The aim is to find the pressure that gives Li2Te (antifluorite) a mean nearest-neighbour distance of 2.7993 Å, within 0.0020 Å. This is worked out with a series of calculations using r2SCAN in VASP. Results can be obtained for 0, 0.5, 1 and 1.5 GPa and nothing in between.

A first calculation at 0 GPa yields 2.8144 Å.

With the current value too high, we can use a simple physical fact. Pressure usually brings the atoms closer together. Following this, the search moves to 0.5 GPa and obtains 2.7995 Å.

That is close enough, and the search ends.